Using LAMMPS 22 Jul 2025 and EAM, we sought the share of Ni replaced by Pt at which the volume per atom of Ta2Ni (I4/mcm) comes to 15.734 Å³, with a tolerance of 0.100 Å³. We can run at 0, 25, 50, 75 and 100 % and at no other setting.

The run at 0 % comes first and gives 15.433 Å³.

Since the first run was already at an end of the range and came out too low, all remaining settings lie on one side. 25 % is next and gives 15.997 Å³. No setting meets the target. 0 % and 25 % are neighbouring settings whose results bracket 15.734 Å³, but neither is within tolerance. The closest is 25 %, with 15.997 Å³, and a straight line between the two reaches the target at about 13 %.